We want the biaxial strain in the (100) plane that brings the band gap of PtSnS4 (P2/m) to 0.55 eV. A deviation of up to 0.02 eV is accepted. The runs use PBE+D3(BJ), in GPAW. We can only run the calculations at -2, -1, 0, +1 and +2 %.

At 0 %, the starting point, the value is 0.66 eV. That is too high. One run cannot show which way to go, so we try a second setting, at −1 %. It gives 0.77 eV. From the last two runs, a linear estimate gives roughly +1.0 %. The closest setting we can use is +1 %. There the value is 0.54 eV. The result falls within the tolerance. No further runs are needed.